## Matching a target elastic constant C11 within crystals of space group P-43m

We search among 12 crystals of space group P-43m for a crystal with an elastic constant C11 of 179.3 GPa, within 5.0 GPa. We calculate the elastic constant C11 for one candidate at a time with PBE in GPAW 26.7.0.

We list the formation energy of all candidates, taken from earlier calculations, in the table below.

```
candidate  formation energy (eV/atom)
NbCu3S4                        -0.632
Cs4SnS4                        -1.002
In4Sb3As                       -0.150
Si7C                            0.177
Si7Ge                           0.009
Rb4SnS4                        -0.963
In4AsP3                        -0.251
Si3Ge5                          0.027
NaCaIn3P4                      -0.357
Zn4TeSe3                       -0.634
Y4P2Se3                        -1.227
In4As3P                        -0.248
```

In earlier results for crystals of space group P-43m, crystals with a higher formation energy mostly show a higher elastic constant C11. The search relies on this trend.

1. Si7Ge comes first, with a calculated elastic constant C11 of 147.0 GPa.
2. Since the result is too low, the next candidate has a higher formation energy. Si7C (0.177 eV/atom) gives 178.3 GPa.

This crystal fulfils the criterion, which concludes the search.